Among 10 crystals of space group R3m, one with a volume per atom of 24.73 Å³ is sought, within 0.50 Å³. The volume per atom comes from rev-vdW-DF2 runs in Quantum ESPRESSO, one candidate after the other. Each candidate's mean atomic mass, known beforehand, is given below.

```
candidate    mean atomic mass (u)
Ti4GeC2                        41
Al2TeSe                        65
GeSb2Se4                       90
Ta2Si3Sn2C3                    72
Mo4Se7S                        81
TlSbPF                         94
BePbTeS                        94
AgBiNCl                        92
In2SnTe2Se2                   109
CuPbTeS                       108
```

In earlier results for crystals of space group R3m, mean atomic mass and volume per atom mostly rise together. A candidate with a higher mean atomic mass is therefore expected to have a larger volume per atom.

Ti4GeC2 comes first. Its volume per atom is 14.76 Å³. That is too low, so the next candidate has a higher mean atomic mass: Mo4Se7S, at 81 u. It gives 20.27 Å³. Since the value is too low, BePbTeS is tried next for its higher mean atomic mass of 94 u. It gives 23.16 Å³. The result falls short of the target, so a crystal with a higher mean atomic mass follows. CuPbTeS, with 108 u, gives 24.86 Å³. This crystal meets the target of 24.73 Å³, and the search ends after four runs.